At which strain along [010] under uniaxial stress does the minimum direct gap of SrSnO3 (Pnma) come to 2.309 eV, to within 0.005 eV? Calculations with r2SCAN in VASP 6.6.1 are used to answer this. The crystal structures had been relaxed with PBE before these calculations were performed. Calculations are available only at the following settings: -1, 0, +1 and +2 %.

A first calculation at +1 % returns 2.340 eV. This is above the target. Since a single run does not show which direction to take, a second run is made at 0 %. It gives 2.372 eV.

A linear estimate based on the last two results places the target near +2.0 %. The closest setting that can be used is +2 %, and it yields 2.309 eV. The target is thus met at +2 %, with a value of 2.309 eV. The search took three runs.